Calculations with PET-OMAD-S, performed in UPET 0.3.1, were used to establish at which strain along [100] under uniaxial stress the volume per atom of SiO2 (rutile) came to 7.825 Å³ within a tolerance of 0.006 Å³. Only the settings -1, 0, +1 and +2 % were accessible to the calculations.

At 0 %, the initial calculation yielded 7.862 Å³.

The current value was too high, and because stretching a crystal usually gives it more volume, the search turned to the side this implied. At -1 % the result was 7.826 Å³.

This met the target of 7.825 Å³ within the tolerance, and no further runs were made.